### Finding a crystal with a given maximum zone-centre phonon frequency without LO shift among crystals of space group Cm that contain oxygen

This record follows a search through 8 crystals of space group Cm that contain oxygen for a maximum zone-centre phonon frequency without LO shift of 579 cm⁻¹, within 10 cm⁻¹. Each candidate is calculated in turn with MACE-MPA-0+D3(BJ), using MACE.

Earlier calculations provide the bulk modulus for all candidates. They are collected here.

```
candidate   bulk modulus (GPa)
MgZn3Cd2O6                 116
ScAl3O6                    184
Bi4TeSe4O                   25
MgZnCdO3                   110
ZnSn5O6                     46
ZrTi5N4O6                  163
YAl2InO6                   137
In2GeSnO7                   99
```

Among crystals of space group Cm that contain oxygen, a higher bulk modulus has mostly gone with a higher maximum zone-centre phonon frequency without LO shift in earlier results. We use this to pick the next candidate.

Starting with MgZnCdO3, we obtain 522 cm⁻¹. The value lies below the target. The next candidate, MgZn3Cd2O6, has a higher bulk modulus of 116 GPa and yields 535 cm⁻¹. Since the value falls short of the target, YAl2InO6 was taken next because of its higher bulk modulus of 137 GPa. The result is 776 cm⁻¹. The search ends here without a match. Judging by the results so far and the rule that guided the search, the crystal we are looking for should have a bulk modulus between 116 GPa and 137 GPa, but none of the candidates not yet computed falls in that range. The closest result came from MgZn3Cd2O6, at 535 cm⁻¹.